Target: a band gap of 2.58 eV, within 0.10 eV, among 12 crystals of space group Cm. Each candidate is calculated in turn with RPBE+D3 in GPAW. The crystal structures had been relaxed with a different method, PBE, before these calculations. For guidance, the already known mean atomic mass of every candidate is tabulated below.

\begin{tabular}{lr}
\hline
candidate & mean atomic mass (u) \\
\hline
Al3In2As3P2 & 59.7 \\
AlGa3Se6 & 71.0 \\
Sb2Te2Se & 115.5 \\
Al6GaBN8 & 22.2 \\
AlGa3O6 & 33.2 \\
AlGa2In2Sb5 & 100.5 \\
AlGa3S6 & 42.9 \\
MgZn5S6 & 45.3 \\
MgZn5O6 & 37.3 \\
In2AsP & 83.9 \\
Na3LiC2O6 & 16.3 \\
Al3Ga3Bi2As4 & 84.0 \\
\hline
\end{tabular}

Previous results for crystals of space group Cm indicate that a higher mean atomic mass mostly comes with a smaller band gap. Candidates were chosen with this in mind. The search starts with MgZn5S6, for which a band gap of 2.36 eV is obtained. Below target, so the next candidate has a lower mean atomic mass: AlGa3S6 at 42.9 u, giving 1.23 eV. Against the rule of thumb, AlGa3S6 moved the result away from the target. Clearly the mean atomic mass is not the only factor, and the search goes on. To bring the result up, Na3LiC2O6 is calculated next, with a lower mean atomic mass of 16.3 u. It gives 4.12 eV. A straight line through the last two results puts the target at a mean atomic mass of about 30.5 u. Of those left, AlGa3O6 comes nearest (33.2 u) and gives 2.53 eV. This crystal meets the target. The search was completed in four runs.